### A target effective hole mass among crystals that contain selenium

The question is which of 11 crystals that contain selenium has an effective hole mass of 0.969 mₑ, within 0.030 mₑ. We calculate the effective hole mass one candidate at a time, with LAK in VASP. For the structures themselves we relied on a previous relaxation with r2SCAN.

For each candidate the minimum direct gap is known from earlier calculations, and the values are as follows.

\begin{tabular}{lrr}
\hline
candidate & structure & minimum direct gap (eV) \\
\hline
Zn2Cd4Se5S & P3m1 & 1.5 \\
K2Na2H4SeS3 & Cm & 3.6 \\
Zn2CdSe3 & Cmc2\_1 & 2.0 \\
Cd8Te7Se & Pmm2 & 1.2 \\
In4TeSe2S & Fmm2 & 0.4 \\
Cd6SeS5 & P3m1 & 1.6 \\
Tl3SeO4F & I4/mcm & 3.5 \\
Pb6Te5Se & P-3m1 & 1.2 \\
Cd4Te2SeS & Pm & 0.8 \\
Cd5SeS4 & R3m & 1.5 \\
SnPb4Se2S3 & I4mm & 0.4 \\
\hline
\end{tabular}

In earlier results for crystals that contain selenium, the minimum direct gap and the effective hole mass mostly rise together: a larger minimum direct gap tends to come with a larger effective hole mass. This informs which candidate we take.

1. We start with Cd6SeS5, which gives 0.507 mₑ.
2. Since the value is too low, we pick a candidate with a larger minimum direct gap. That is Tl3SeO4F, at 3.5 eV, which yields 0.880 mₑ.
3. That is too low, so we turn to a crystal with a larger minimum direct gap: K2Na2H4SeS3, whose minimum direct gap is 3.6 eV. It gives 0.988 mₑ.

So this is the crystal in question, and no further candidates need to be checked.